Biaxial strain in the (100) plane as a means to set the minimum optical phonon frequency of TiO2 (Pbca)

This section finds the biaxial strain in the (100) plane at which TiO2 (Pbca) has a minimum optical phonon frequency of 69.65 cm⁻¹, within 2.00 cm⁻¹. The runs use PBE in the unnamed plane-wave code. The available runs are limited to -1.5, 0, +1.5 and +3 %.

A first run is made at 0 %. The result is 102.87 cm⁻¹.

This is above the target. A second run, at -1.5 %, is needed to find the direction. It gives 116.21 cm⁻¹.

A linear estimate from the last two runs puts the target near +3.7 %. The closest available setting is +3 %, which gives 68.97 cm⁻¹.

This meets the target of 69.65 cm⁻¹ within the tolerance. The search is complete.